Question: at which share of P replaced by As does the volume per atom of MoP (WC type) reach 15.31 Å³, within 0.08 Å³? Calculations with SCAN+rVV10 in VASP 6.6.1 answer it. The set of possible settings is fixed. It consists of 0, 33.3, 66.7, 83.3 and 100 %.

A first calculation at 83.3 % yields 15.52 Å³. This is too high. One run does not show the direction. A second run at 100 % gives 15.79 Å³. By a linear estimate the target lies near 70 %. The nearest setting available is 66.7 %. Result: 15.26 Å³. The result is close enough to the target 15.31 Å³. No further run is needed.